**Films with (010) faces: selection by ionisation energy**

The search covers 15 films with (010) faces and seeks an ionisation energy of 4.72 eV, within 0.10 eV. Each step is one PBEsol calculation in GPAW 26.7.0 with local orbitals.

Each candidate's band gap, as found in earlier calculations, is given in the table.

```
candidate         crystal structure    film  band gap (eV)
Pb3SeS2(010)                   Immm   6.0 Å          1.393
Bi2Sb2Te5Se(010)                 Cm   8.6 Å          0.363
NbNO(010)                    P2_1/c   7.5 Å          0.924
ScAlN2(010)                    Pmmn   4.4 Å          1.382
CuBiS2(010)                    Pnma   9.7 Å          0.456
Pb6Te3Se2S(010)                C2/m  19.9 Å          0.371
LiGaS2(010)                  Pna2_1   7.9 Å          2.911
Zn2Cd3S5(010)                    Cm   5.9 Å          1.991
GeSnN2(010)                    Ima2   7.7 Å          1.204
Sn2PbO3(010)                 P2_1/m   5.9 Å          0.905
Nb2O5(010)                     Pmmn  12.9 Å          0.982
SnSiO4(010)                      Pc  16.0 Å          2.692
Al3InN4(010)                     Cm   4.8 Å          1.138
In3Sb2As(010)                  Imm2   6.8 Å          0.256
HfTiO4(010)                  P2_1/m   7.7 Å          3.730
```

Since earlier results for films with (010) faces mostly pair a larger band gap with a higher ionisation energy, the search is guided by the band gap.

Starting with Zn2Cd3S5(010), the calculation gives 5.95 eV. Since the value is too high, the next candidate has a smaller band gap: Nb2O5(010), with 0.982 eV. Result: 5.83 eV. The value exceeds the target, so the choice moves to a smaller band gap. In3Sb2As(010) (0.256 eV) gives 4.66 eV. With this result the target 4.72 eV is met, and this crystal is the answer.